This example searches among 10 crystals of space group P1 that contain selenium. The goal is a Debye temperature of 130.6 K, within 7.0 K. Each run calculates one candidate with PET-MAD-S 1.6 in UPET.

For every candidate we already know the mean atomic mass. The table gives it.

| candidate | mean atomic mass (u) |
|---|---|
| Li2ZnGeTe2Se2 | 70.63 |
| AlTlCu2SeS3 | 66.70 |
| Cd4HgTe4Se | 123.96 |
| AlInCu2SeS3 | 55.51 |
| AlGaCu2SeS3 | 49.87 |
| Ba2Se3S | 90.61 |
| Ga2In6Te6SeS | 106.56 |
| ZnAu2GeTe2Se2 | 118.14 |
| CdHg4Te4Se | 150.41 |
| Ba2SeS3 | 74.97 |

Among crystals of space group P1 that contain selenium, a higher mean atomic mass mostly goes with a lower Debye temperature. This is known from earlier results, and it guides our choice.

For Cd4HgTe4Se, the first candidate, we get 150.7 K. The value exceeds the target. Next is CdHg4Te4Se, with a higher mean atomic mass, namely 150.41 u. The calculation gives 133.4 K. The search ends here, since this crystal is the one we looked for.